Calculations with PET-OMat-S, performed in UPET, are used to locate the biaxial strain in the (001) plane at which Co5Pd (Amm2) has a volume per atom of 11.90 Å³, within 0.03 Å³. Calculations are available only at the following settings: -1.5, 0, +1.5 and +3 %.

The first run, at 0 %, gives 11.68 Å³.

It is well established that stretching a crystal usually gives it more volume. As the current result was too low, the setting +3 % was the sensible next choice, and it returned 12.11 Å³.

A linear estimate from the two most recent results points to roughly +1.5 %. The closest setting that can be used is +1.5 %, and it yields 11.89 Å³.

This meets the target within the tolerance, and three runs were needed in all.

All runs mentioned in the preceding account appear in the table below, listed in the order in which they were performed.

```
strain (%),volume per atom (Å³)
0,11.68
3,12.11
1.5,11.89
```